The aim was to find, among 9 crystals that contain arsenic, a crystal with a formation energy of -0.311 eV/atom within 0.010 eV/atom. Calculations used LDA in CP2K 2026.2, one candidate after another.

The known mean atomic mass of every candidate is listed below.

| candidate | structure | mean atomic mass (u) |
|---|---|---|
| AlB3As2N6 | P3m1 | 24.44 |
| Cu3AsSe4 | P-43m | 72.68 |
| Al4AsP3 | I-42m | 34.47 |
| Ga2In4Sb3As2P | C2 | 95.40 |
| Ga3AsN2 | Cmc2_1 | 52.02 |
| Ga2In4As5P | Cm | 83.69 |
| Al5Sb3As2 | Imm2 | 65.00 |
| Ga4Sb2AsP | I-4 | 78.54 |
| Al3Ga4As7 | R3m | 63.16 |

Among crystals that contain arsenic, a higher mean atomic mass mostly goes with a higher formation energy, according to earlier results. This trend guided the search.

The first calculation, for Al3Ga4As7, gives -0.401 eV/atom.

The value is too low. The next candidate, Cu3AsSe4, has a higher mean atomic mass of 72.68 u and gives -0.125 eV/atom.

A straight line through the last two results points to a mean atomic mass near 66.26 u. The nearest candidate left is Al5Sb3As2 (65.00 u), and it gives -0.298 eV/atom.

The search ended without a match. From the results so far and the search rule, the wanted crystal should have a mean atomic mass between 63.16 u and 65.00 u. None of the untried candidates lies in this range. The closest result was that of Al5Sb3As2, with -0.298 eV/atom.